Using PBEsol in VASP, we look for the biaxial strain in the (010) plane at which TaCu3As2I2 (Cmm2) has a strain normal to the plane of -1.16 %, give or take 0.10 %. In this workflow the setting can take the values -1.5, -0.75, +0.75 and +1.5 % and nothing in between.

The search begins with a run at -0.75 %, which gives 0.55 %. The next run uses +0.75 %. It was chosen because the value so far is too high and because a crystal that is stretched in a plane usually gets thinner across it. The result is -0.56 %. The linear estimate from the last two runs is about +1.56 %, so the next run is at +1.5 %, the nearest available setting. It gives -1.09 %. That is close enough to -1.16 % to fall within the tolerance, and the search stops after three runs.